This memo covers a search through 11 crystals with the rock-salt structure for a maximum zone-centre phonon frequency without LO shift of 308 cm⁻¹, with a tolerance of 6 cm⁻¹. I run r2SCAN+rVV10 calculations in VASP 6.6.1 on one candidate at a time.

The candidates and their volumes per atom, taken from earlier calculations, are listed below.

```
candidate  volume per atom (Å³)
RbI                        49.0
ScBi                       27.0
ScAs                       20.4
ZrAs                       20.2
SnAs                       23.5
ScSb                       25.3
CdSe                       22.7
ScP                        18.7
KCl                        30.3
MgSe                       20.2
HgS                        20.8
```

Earlier results for crystals with the rock-salt structure show that those with a larger volume per atom mostly have a lower maximum zone-centre phonon frequency without LO shift. This relation guides the choice among the candidates. For HgS, the first candidate, I get 136 cm⁻¹. Below the target, so next comes ScP, whose volume per atom is smaller at 18.7 Å³. It gives 312 cm⁻¹. That is within tolerance of the target, so this is the crystal the search was for.